Which biaxial strain in the (010) plane brings the density of Sc3AlGaN5 (Imm2) to 4.677 g/cm³, within 0.008 g/cm³? Calculations with MACE-MPA-0 in MACE 0.3.16 can answer this. The available settings are limited to 0, +0.75, +1.5 and +2.25 %, so the answer has to be taken from among these.

At 0 %, the calculation gives 4.740 g/cm³. At this point the result is too high. It is known that stretching a crystal usually lowers its density, so the search moves to +0.75 %. This gives 4.697 g/cm³.

Since the previous step helped but did not suffice, +1.5 % was tried next and gave 4.655 g/cm³. The target of 4.677 g/cm³ falls between the results obtained at the neighbouring settings +0.75 % and +1.5 %. Neither is within the tolerance, so no setting is found. The closest result is the one for +0.75 %, namely 4.697 g/cm³. A linear estimate between the two points gives about +1.11 %.